The goal is to find the pressure that brings the band gap of MgZn2SeS2 (P3m1) to 2.792 eV, with a tolerance of 0.010 eV. Each run is an LAK calculation in VASP. The structures used here come from an earlier relaxation with PBE. In this exercise, calculations are limited to 0, 1, 2, 3 and 4 GPa.

The first run, at 0 GPa, gives 2.648 eV.

With 2 GPa, the next run gives 2.797 eV. This is the only direction left, because the first run used the last setting at one end of the range and its value was too low. The result is within the tolerance, and the search is finished after two runs.